Among 10 crystals that contain oxygen, the task is to find a crystal whose effective electron mass is 0.233 mₑ to within 0.020 mₑ. The effective electron mass is calculated with LDA, in SIESTA, candidate by candidate. Before the calculations, the structures were relaxed using r2SCAN. Earlier calculations supply the minimum direct gap for the candidates, tabulated here.

| candidate | structure | minimum direct gap (eV) |
|---|---|---|
| Na2SeO4 | Cmcm | 3.398 |
| ZrSnO4 | Pnc2 | 2.906 |
| CaHf2O5 | Cmcm | 4.650 |
| NaBiO2 | R-3m | 1.476 |
| SnSiO4 | C222_1 | 2.947 |
| Ti2Bi2O7 | Fd-3m | 2.596 |
| KBiO2 | R-3m | 1.660 |
| SrZrO3 | cubic perovskite | 3.491 |
| ZrSnO3 | P4mm | 2.081 |
| WMoO6 | P4cc | 0.688 |

For crystals that contain oxygen, earlier data link a larger minimum direct gap to a larger effective electron mass in most cases, and this steers the selection. The first candidate is Na2SeO4, with an effective electron mass of 0.517 mₑ. The last result is too high, so a crystal with a smaller minimum direct gap comes next: Ti2Bi2O7, at 2.596 eV. It gives 0.805 mₑ. Against the rule of thumb, Ti2Bi2O7 lands further from the target. The minimum direct gap alone does not decide the outcome, and the search goes on. As the value is above the target, NaBiO2 is chosen next for its smaller minimum direct gap of 1.476 eV. It yields 0.328 mₑ. That is too high. The next candidate has a smaller minimum direct gap: WMoO6 (0.688 eV), which gives 0.222 mₑ. The search ends with this crystal, which meets the target after four runs.